The search covers 12 crystals that contain hafnium, and ends when a candidate with a volume per atom of 15.92 Å³, within 0.30 Å³, is found. Each optB86b-vdW calculation is done in VASP.

Each candidate's mean atomic mass is available beforehand and is given in the table.

```
candidate  structure  mean atomic mass (u)
Hf3C2N        I4/mmm                 95.58
HfTi3O8         Cmmm                 37.51
ZrHfC2          R-3m                 73.43
Hf5NbC3         P31m                113.49
Hf2TiC3       I4/mmm                 73.48
HfNbC             Cm                 94.47
ZrHfSi4         F222                 63.68
ZrHfTi2N4       Pmm2                 52.68
HfMoGe          I4mm                115.69
ZrHf2N          Cmmm                115.55
HfS2       CdI2 type                 80.87
HfAl3         I4/mmm                 64.86
```

Earlier results for crystals that contain hafnium show that those with a higher mean atomic mass mostly have a larger volume per atom, which guides the choice of candidate. The search starts with HfMoGe, which gives 17.10 Å³. As the result is too high, the search moves to a lower mean atomic mass, choosing Hf5NbC3 (113.49 u). This gives 15.78 Å³. This crystal is therefore the one that was looked for, and no further candidates need checking.